Our goal is a change in volume per atom of 1.1 %, within 0.1 %, and the candidates are 10 cadmium-doped crystals. Each is calculated separately with MACE-MPA-0+D3(BJ) using MACE.

Each candidate's distance to the site's neighbours is available from earlier calculations, and the table that follows sets these values side by side.

| candidate | crystal structure | defect | mean distance to neighbours (Å) |
|---|---|---|---|
| GaAlP2 | P3m1 | Cd-doped, cell of 36 atoms | 2.523 |
| GaAlAs2 | P3m1 | Cd-doped, cell of 48 atoms | 2.587 |
| ScGaN2 | R-3m | Cd-doped, cell of 28 atoms | 2.318 |
| KNa4Cl5 | R-3m | Cd-doped, cell of 30 atoms | 2.767 |
| RbAlF4 | P4/mbm | Cd-doped, cell of 24 atoms | 2.201 |
| AlGa3As2P2 | Cm | Cd-doped, cell of 32 atoms | 2.549 |
| AlGa3In2SbAs5 | Cm | Cd-doped, cell of 36 atoms | 2.667 |
| InCuO2 | R-3m | Cd-doped, cell of 28 atoms | 2.322 |
| YSc3Al2N6 | C2 | Cd-doped, cell of 36 atoms | 2.359 |
| Al2GaInS6 | R3 | Cd-doped, cell of 30 atoms | 2.659 |

Among cadmium-doped crystals, a larger distance to the site's neighbours has mostly gone together with a smaller change in volume per atom in earlier results, and the search uses this to decide which candidate to try. Taking Cd-doped AlGa3In2SbAs5 first, we obtain −0.3 %. The result falls short of the target. We therefore choose Cd-doped GaAlAs2, with its smaller distance to the site's neighbours of 2.587 Å, and the calculation gives 1.1 %. With that, the search is over, since this crystal matches the target within the tolerance after two runs.